Which of the 10 crystals that contain indium has a volume per atom of 26.3 Å³, within 0.8 Å³? To answer this, candidates were calculated one after another with LAK in VASP. The following table gives the known mean atomic mass of each candidate.

| candidate | structure | mean atomic mass (u) |
|---|---|---|
| In4Sb3N | P-43m | 104.8 |
| ScInBN3 | P3m1 | 35.4 |
| GaIn4BN6 | P3 | 52.0 |
| AlInP2 | P-4m2 | 50.9 |
| In4P3N | P-43m | 70.8 |
| In4As3N | P-43m | 87.3 |
| AlIn4As5 | R3m | 86.1 |
| In2SbAs | Cm | 106.6 |
| InBO3 | R-3c | 34.7 |
| ScGaInN3 | P3m1 | 45.3 |

In previous work on crystals that contain indium, crystals with a higher mean atomic mass were found for the most part to have a larger volume per atom. This observation informed the order in which candidates were examined.

The search started with GaIn4BN6, yielding 13.3 Å³. To raise the value, a candidate with a higher mean atomic mass was selected. In4As3N, with 87.3 u, gave 25.9 Å³. As the value lies within the tolerance, this is the crystal sought, found after two runs.